The aim is to find the share of O replaced by S at which the band gap of MgO (rock salt) reaches 4.41 eV, within 0.10 eV. This is determined with B3LYP calculations in VASP 6.6.1. Before the calculations, the structures were relaxed using PBE. Runs are available at 0, 25, 50 and 100 % and at no intermediate or further settings.

The first calculation is done at 25 % and gives 5.56 eV.

Too high a value was obtained. With only one run the direction is unknown, so a second one is done at 0 %. It gives 6.66 eV.

A linear estimate based on the last two runs gives 51 %. This is rounded to the nearest available setting, 50 %, which gives 4.83 eV.

Continuing in the same direction to 100 % gives 4.16 eV, as the previous step was too short.

Since 50 % and 100 % are neighbours and their results bracket 4.41 eV without either falling within the tolerance, no setting satisfies the search. The nearest result, 4.16 eV, belongs to 100 %. By linear interpolation the target would be reached at about 81 %.